Selection of crystals of space group P-43m with a given effective hole mass

The aim is to find, among 8 crystals of space group P-43m, one with an effective hole mass of 3.184 mₑ within 0.100 mₑ. Candidates are calculated one after the other with PBE+D3(BJ) in CP2K.

Earlier calculations give the band gap for every candidate, as shown in the following table.

```json
[
  {"candidate": "Zn4Te3Se", "band gap (eV)": 1.05},
  {"candidate": "Zn4Te3S", "band gap (eV)": 1.07},
  {"candidate": "KLi7O4", "band gap (eV)": 4.08},
  {"candidate": "GaAl3N4", "band gap (eV)": 3.47},
  {"candidate": "Al4Sb3As", "band gap (eV)": 0.79},
  {"candidate": "Sr4H3F5", "band gap (eV)": 4.81},
  {"candidate": "Li7AgO4", "band gap (eV)": 2.49},
  {"candidate": "Sr4H7F", "band gap (eV)": 1.54}
]
```

For crystals of space group P-43m, earlier results indicate that the effective hole mass is mostly larger where the band gap is larger. The choice of candidates follows this.

1. For the first candidate, Al4Sb3As, the effective hole mass comes out as 0.181 mₑ.
2. This is too low, so a crystal with a larger band gap is next: GaAl3N4, with a band gap of 3.47 eV. It gives 1.007 mₑ.
3. This lies below the target. With its larger band gap of 4.81 eV, Sr4H3F5 is calculated next and gives 4.957 mₑ.
4. Joining the last two results by a straight line gives about 4.21 eV as the band gap for the target. KLi7O4, with 4.08 eV, is nearest among those left and gives 3.191 mₑ.

With a result inside the tolerance, this is the crystal sought, found after four runs.